Aim: to find the biaxial strain in the (0001) plane at which the mean nearest-neighbour distance of Sc2AlGaO6 (P-6m2) reaches 1.942 Å, within 0.001 Å. Method: PW91 calculations in VASP 6.6.1. The available settings are limited to -3.6, -2.4, -1.2 and 0 %, and each run uses one of these.

Run 1, at 0 %, gives 1.957 Å.

The current result is too high. It is known that stretching a crystal usually moves its atoms apart, so the search moves to −2.4 %, where the value is 1.948 Å.

The last two runs, joined by a straight line, place the target at about −4.0 %. At −3.6 %, the nearest setting available, the result is 1.942 Å.

That lies within the tolerance, and no further runs are needed.